# Finding the biaxial strain in the (001) plane at which Lu2Ti2O7 (Fd-3m) reaches a target density

Using PBE in SIESTA 5.4.2, we search for the biaxial strain in the (001) plane at which the density of Lu2Ti2O7 (Fd-3m) equals 7.259 g/cm³ within 0.020 g/cm³. In this exercise, calculations are limited to -3, -2, -1 and 0 %.

At 0 %, the first calculation gives 7.204 g/cm³. The current value is too low. We know that stretching a crystal usually lowers its density. That points to -1 % as the next setting, and it gives 7.301 g/cm³. No setting reaches the target. The neighbouring settings -1 % and 0 % give results on either side of 7.259 g/cm³, but neither is within the tolerance. The closest is -1 %, with 7.301 g/cm³. A straight line between the two results reaches 7.259 g/cm³ at about -0.6 %.